### Tuning the uniaxial stress of ZrRuAs (P-62m) by strain along [1-100] under uniaxial stress

To pin down the strain along [1-100] under uniaxial stress at which ZrRuAs (P-62m) had a uniaxial stress of -2.65 GPa, within 0.50 GPa, a series of PBEsol runs was made in the unnamed code. Only a fixed set of settings was available for the simulations: -2, -1, +1 and +2 %.

The initial run was made at +2 % and gave 4.59 GPa. The value so far was too high. Since more stretching needs more tensile stress, the next run used +1 %, which gave 2.37 GPa. According to a linear estimate from the last two points, the target lay at about -1.3 %. The run at -1 %, the nearest setting, gave -2.45 GPa. This result fell within the tolerance, so no further runs were needed. In all, the search took three runs.